Using PBE in the unnamed code, we search for the pressure at which the shortest interatomic distance of Y (diamond) lies within 0.020 Å of 2.652 Å. We are restricted to the settings -1, 0, 0.3, 0.7, 1.5, 3, 5, 7.5 and 10 GPa, and no other runs can be performed.

At 0.7 GPa, the starting point, the result is 2.998 Å.

So far the value is too high. Since pressure usually brings the atoms closer together, the next setting should lie on the side that corrects this, and we therefore try 7.5 GPa, which gives 2.638 Å. That is close enough to 2.652 Å to meet the tolerance, and the search is therefore finished.